The task is to find which of 13 crystals that contain potassium has a linear thermal expansion coefficient at 300 K of 11.3 ×10⁻⁶/K, within 1.0 ×10⁻⁶/K. We calculate the linear thermal expansion coefficient at 300 K one candidate at a time with PBEsol in VASP.

The table below lists the bulk modulus of each candidate from earlier calculations.

```
candidate             bulk modulus (GPa)
K2HCl (P4/mmm)                      17.1
RbKTe (half-Heusler)                13.4
KSnSb (P6_3mc)                      23.1
KSbO3 (R-3)                         71.9
K3Cu3As2 (R-3m)                     28.0
K2O (antifluorite)                  31.1
KYO2 (R-3m)                         88.0
KBiS2 (R-3m)                        42.0
KCdP (P4/nmm)                       33.2
K2S (antifluorite)                  20.0
KLaTe2 (R-3m)                       26.8
K3NaMg4Sb4 (I4mm)                   24.6
RbK3I4 (Pm-3m)                      11.9
```

For crystals that contain potassium, earlier results link a higher bulk modulus to a smaller linear thermal expansion coefficient at 300 K in most cases, and the search follows this trend. The first calculation, for K2S, returns a linear thermal expansion coefficient at 300 K of 27.1 ×10⁻⁶/K. Too high. The next choice is KBiS2, with a higher bulk modulus of 42.0 GPa, and it returns 18.8 ×10⁻⁶/K. Above target. Next comes KSbO3, with a higher bulk modulus (71.9 GPa), and the result is 11.5 ×10⁻⁶/K. That result matches the target within the tolerance, and this crystal is the one the search looks for.